We want a crystal with an effective hole mass of 0.43 mₑ, to within 0.04 mₑ, from a list of 15 crystals of space group R-3m. The calculations, with rev-vdW-DF2 in CP2K 2026.2, go one candidate at a time. For each of the candidates, the band gap is known from previous calculations:

| candidate | band gap (eV) |
|---|---|
| Mg3ZnSe4 | 0.68 |
| YGaN2 | 1.62 |
| SrP2C | 0.93 |
| PbBi2Se4 | 0.31 |
| ScGaN2 | 1.50 |
| CsBiF4 | 4.61 |
| HfGe5N8 | 0.67 |
| Bi2TeS2 | 0.90 |
| YAlN2 | 0.67 |
| SrAs2C | 0.70 |
| ZrIN | 0.68 |
| Cs4HgP2 | 0.60 |
| SrCaCl4 | 4.95 |
| Na4HgP2 | 0.84 |
| ScTlSe2 | 0.54 |

Among crystals of space group R-3m, a larger band gap has mostly gone together with a larger effective hole mass in earlier results, and the search makes use of this. The first candidate is SrCaCl4, whose effective hole mass comes out at 1.04 mₑ. The last result lies above the target, which calls for a smaller band gap. The candidate CsBiF4, at 4.61 eV, yields 2.03 mₑ. With CsBiF4, the value went the wrong way despite the rule of thumb. Clearly the band gap is not the only factor, and the search continues. To bring the value down toward the target, we take PbBi2Se4, with a smaller band gap of 0.31 eV. Its result is 0.17 mₑ. Following a straight line through the latest pair of results gives a band gap of about 0.91 eV. At 0.90 eV, Bi2TeS2 is the closest candidate left, and it gives 0.45 mₑ. This result is within the tolerance, and so this crystal is the answer to the search.